Sought: the strain along [0001] under uniaxial stress that brings the minimum direct gap of ZnTe (P6_422) to 0.58 eV, within 0.01 eV. Each run uses WC in GPAW 26.7.0. The choice is limited to 0, +0.75, +1.5 and +2.25 %, since calculations are possible at these settings and at no others.

Starting at 0 %, the result is 0.46 eV.

The opening run, at the extreme setting, gave a value below the target. That leaves settings on a single side, and +0.75 % came next, with a result of 0.52 eV.

A linear estimate puts the target at roughly +1.50 %, so the next run is at +1.5 %, the closest setting. It gives 0.58 eV.

Since the result is within the tolerance, the search ends.